For GeSb2Te4 (I-4m2), the pressure is varied until the lattice parameter a reaches 6.0896 Å, within 0.0040 Å. Each value comes from PET-OMat-S in UPET 0.3.1. Only the settings 0, 0.5, 1, 1.5 and 2 GPa are available for runs.

We start at 0.5 GPa and obtain 6.1094 Å. Pressure usually shortens the lattice parameters. With the value so far too high, the search continues at 1.5 GPa, which yields 6.0674 Å. A straight line through the last two runs reaches the target at about 0.97 GPa. The nearest available setting is 1 GPa, which gives 6.0879 Å. This is within the tolerance, so the search ends.

The runs discussed on this page are summarised in the table below, in the order they were made.

| pressure (GPa) | a (Å) |
|---|---|
| 0.5 | 6.1094 |
| 1.5 | 6.0674 |
| 1 | 6.0879 |